Using PET-OMAD-S in UPET, we look for the biaxial strain in the (100) plane at which the mean nearest-neighbour distance of Al7Cu3Ir2Ru2 (P4mm) comes to 2.566 Å, with a tolerance of 0.002 Å. Only the settings -2.4, -1.2, 0, +1.2 and +2.4 % are open to us for calculations.

At +1.2 %, our first run yields 2.555 Å.

The current value is too low, and stretching a crystal usually moves its atoms apart. The next setting is therefore +2.4 %. It returns 2.566 Å.

The search stops here, with two runs in total, because this value matches 2.566 Å closely enough.